Selecting a crystal by band gap among crystals that contain arsenic

Which of 11 crystals that contain arsenic has a band gap of 1.208 eV, within 0.070 eV? The band gap is calculated with vdW-DF2 in SIESTA, one candidate at a time. Relaxation of the structures had been done with PBE in advance.

For every candidate, the mean atomic mass is known in advance:

| candidate | structure | mean atomic mass (u) |
|---|---|---|
| ZnAs | Pbca | 70.15 |
| GaNi2As | Pmn2_1 | 65.51 |
| Ga2SbAs | P3m1 | 84.03 |
| Al5As3P2 | R3m | 42.16 |
| Zn3As2O8 | C2/c | 36.46 |
| Sr2LaTaAs4 | C2/m | 99.35 |
| AlIn5As4P2 | Pm | 80.23 |
| Al3InSbAs2P | Amm2 | 62.29 |
| Mn2Rh2SbAs3 | Pm | 82.78 |
| Al2GaBAs4 | Pm | 54.27 |
| Al3BSbAs2P | Amm2 | 49.29 |

For crystals that contain arsenic, earlier results indicate that the band gap is mostly smaller where the mean atomic mass is higher, which informs the choice of candidate. First, Al5As3P2 is calculated, giving 1.658 eV. Since the result is too high, Al2GaBAs4 is chosen for its higher mean atomic mass (54.27 u). It gives 0.609 eV. A straight line through the last two results puts the target at a mean atomic mass of about 47.35 u. Of those left, Al3BSbAs2P comes nearest (49.29 u), and it gives 1.188 eV. This matches the target of 1.208 eV within the tolerance, and after three runs the crystal sought has been found.